We want the volume per atom of AlIn2AsP2 (Imm2) to come to 24.112 Å³, within 0.020 Å³, by changing the strain along [010] under uniaxial stress. Calculations with PBEsol in VASP show when it does. The choice is limited to -3, -2, -1 and 0 %, the only settings at which runs can be made.

Start with 0 %: the result is 24.457 Å³. So far the result is too high. We know that stretching a crystal usually gives it more volume, so we move to -1 % and get 24.344 Å³. Draw a straight line through the last two results: it hits the target near -3.1 %. The nearest setting we can use is -3 %, and it gives 24.109 Å³. 24.109 Å³ at -3 % meets the target. In total we needed three runs.